To find which of 10 crystals with the cubic perovskite structure reaches a band gap of 1.5 eV within 0.2 eV, candidates are calculated in turn with PBE0 in PySCF. The crystal structures used here had been relaxed beforehand with PBEsol.

The mean atomic mass of each candidate is known beforehand and appears in the table below.

| candidate | mean atomic mass (u) |
|---|---|
| CsGeI3 | 117 |
| BaSnO3 | 61 |
| LaGaO3 | 51 |
| SrTiO3 | 37 |
| ScGaO3 | 33 |
| BaTiO3 | 47 |
| CsSnI3 | 126 |
| BaZrO3 | 55 |
| PbTiO3 | 61 |
| CsPbI3 | 144 |

In earlier results for crystals with the cubic perovskite structure, candidates with a higher mean atomic mass have mostly had a smaller band gap. This is used here to narrow the choice. The first candidate is PbTiO3, and its band gap comes out as 3.4 eV. As the result exceeds the target, we turn to a crystal with a higher mean atomic mass, namely CsGeI3 (117 u), which yields 1.6 eV. This crystal meets the requirement, and the search is complete after two runs.